Finding a wanted longitudinal speed of sound among crystals that contain tin

This search asks which of 11 crystals that contain tin has a longitudinal speed of sound of 7.84 km/s to within 0.20 km/s. Candidates are calculated one by one with PBEsol, using GPAW.

For each candidate the volume per atom is already known from earlier calculations:

| candidate | volume per atom (Å³) |
|---|---|
| Si3SnC4 (P-43m) | 11.59 |
| SiSn (zinc blende) | 26.91 |
| Fe3Sn (Cu3Au type) | 13.17 |
| K4SnS4 (P-43m) | 29.65 |
| GeSnO3 (cubic perovskite) | 12.79 |
| Hf4Ni4GeSn3 (P-43m) | 17.84 |
| CsRbSnF6 (P3m1) | 18.05 |
| Sc3SnC (Pm-3m) | 17.98 |
| Si10GeSn (Pm) | 21.31 |
| SnPbTeS (R3m) | 28.00 |
| Hf4Ni4Ge3Sn (P-43m) | 16.78 |

For crystals that contain tin, earlier results suggest that as the volume per atom rises, the longitudinal speed of sound tends to fall. That helps in choosing which candidate to try. First we calculate Hf4Ni4GeSn3 and obtain 4.93 km/s. Since the value is too low, we move to Si3SnC4, which has a smaller volume per atom (11.59 Å³). The result is 9.35 km/s. A straight line through the last two results puts the target at a volume per atom of about 13.73 Å³. Of the crystals left, Fe3Sn comes nearest, at 13.17 Å³, and gives 5.43 km/s. A linear estimate from the last two results places the target near a volume per atom of 12.20 Å³. The closest remaining candidate is GeSnO3, with 12.79 Å³. It gives 6.66 km/s. The search ends here without a match. Going by the results so far and the rule that guided the search, the crystal we want should have a volume per atom between 11.59 Å³ and 12.79 Å³, but none of the candidates we have not yet tried falls in that range. The closest result was that of GeSnO3, at 6.66 km/s.